We seek the share of P replaced by As at which the lattice parameter a of Mg2GeSnP4 (I-4) comes to 5.969 Å, within 0.010 Å. Each run is a calculation with r2SCAN in the unnamed plane-wave code. Calculations can be run only at the settings 0, 25, 50, 75 and 100 %.

At 25 %, the calculation yields 5.875 Å. This is too low. One run does not show which way to go, so a second run follows at 0 %. It gives 5.827 Å.

A linear estimate from the last two runs puts the target near 74 %. We run at 75 %, the closest available setting, and obtain 5.972 Å. This meets the target of 5.969 Å within the tolerance. The search stops after three runs.